At which biaxial strain in the (001) plane does the density of CeO2 (fluorite) reach 7.252 g/cm³, within 0.010 g/cm³? Calculations with PET-OMat-S in UPET answer this. Only the settings -2.4, -1.6, -0.8 and 0 % are available for a run, and the search stays within them.

The first run, at 0 %, gives 7.011 g/cm³. At this point the value is too low. The next run uses -0.8 %, because stretching a crystal usually lowers its density, and it gives 7.093 g/cm³. A linear estimate gives about -2.35 %. Since -2.4 % is the nearest available setting, we run it and get 7.256 g/cm³. This meets the target: at -2.4 %, the value is 7.256 g/cm³. In total, the search needs three runs.